We seek the strain along [0001] under uniaxial stress at which the maximum zone-centre phonon frequency without LO shift of AuSn (NiAs type) reaches 158 cm⁻¹ within 1 cm⁻¹, using calculations with r2SCAN in the unnamed plane-wave code. Calculations are available only at -1, -0.5, 0, +0.5 and +1 %.

The calculation at +1 % comes first and gives 149 cm⁻¹. The first run, at the limit of the available settings, gave too low a value. Only the settings on one side are left, and 0 % is tried next: 158 cm⁻¹. This is within tolerance of the target, and the search ends.